Calculations with HSE06, run in the unnamed code, were set up to find the share of Si replaced by Ge at which the lattice parameter a of PtSi2 (fluorite) reached 5.91 Å, give or take 0.01 Å. Only a fixed set of settings was available for the simulations: 0, 37.5, 62.5, 75 and 100 %.

The initial run was made at 0 % and gave 5.75 Å. An extreme setting opened the search and produced a value below the target. The next step therefore went the only way left, to 62.5 %, where the result was 5.91 Å. This matched 5.91 Å closely enough, and the search was complete.